Searching crystals of two elements for a target minimum direct gap

Question: which of 13 crystals of two elements reaches a minimum direct gap of 3.427 eV, within 0.200 eV? Candidates are taken one by one and calculated with PBEsol+D3(BJ) in the unnamed plane-wave code. We already have the mean atomic mass for all candidates, as listed here.

```
candidate    structure  mean atomic mass (u)
WS2                R3m                 82.65
MgO2              Pa-3                 18.77
SiGe       zinc blende                 50.36
SO2               Aea2                 21.35
Al2O3              R3m                 20.39
GaN        zinc blende                 41.87
TiO2             Fd-3m                 26.62
ZrO2         CdI2 type                 41.07
Al2O3             C2/m                 20.39
Al2O3             R-3c                 20.39
BP         zinc blende                 20.89
TiO2          I4_1/amd                 26.62
Al2O3              R-3                 20.39
```

For crystals of two elements, earlier results suggest that mean atomic mass and minimum direct gap move in opposite directions: a higher mean atomic mass usually means a smaller minimum direct gap. This is how the candidates are chosen.

First calculated: Al2O3 (R-3), giving 6.023 eV.

Above the target. Next is GaN, with a mean atomic mass of 41.87 u, which is higher. The calculation gives 1.808 eV.

The result is too low. We move to a crystal with a lower mean atomic mass, SO2 (21.35 u), which gives 3.204 eV.

That is below the target, so the next candidate has a lower mean atomic mass: BP, at 20.89 u. It gives 3.414 eV.

That matches the target 3.427 eV within the tolerance, and the search ends after four runs.